The aim is to find, among 8 crystals of space group C2/m, one with a Young's modulus of 195 GPa, within a tolerance of 6 GPa. The calculations use PET-MAD-S 1.6 in UPET and are done one candidate at a time.

The table below lists the mean nearest-neighbour distance of each candidate, taken from earlier calculations.

```
candidate  mean nearest-neighbour distance (Å)
Sr4NbAlO8                                2.108
RuWSi4                                   2.541
Ti2WSnS8                                 2.430
SnPb3Te4                                 3.233
Sn8Se5S3                                 2.952
Li3Zn2Bi2                                2.722
LiAg3Br4                                 2.820
Pb5SeS4                                  2.992
```

Among crystals of space group C2/m, a larger mean nearest-neighbour distance has mostly gone with a lower Young's modulus in earlier results. We use this to pick the next candidate.

We start with Sn8Se5S3. Its Young's modulus is 67 GPa. The value lies below the target. The next candidate, Ti2WSnS8, has a smaller mean nearest-neighbour distance of 2.430 Å and yields 71 GPa. Too low. Moving to a smaller mean nearest-neighbour distance, the search takes Sr4NbAlO8, at 2.108 Å, which returns 194 GPa. This is the crystal we were looking for, and the search ends here.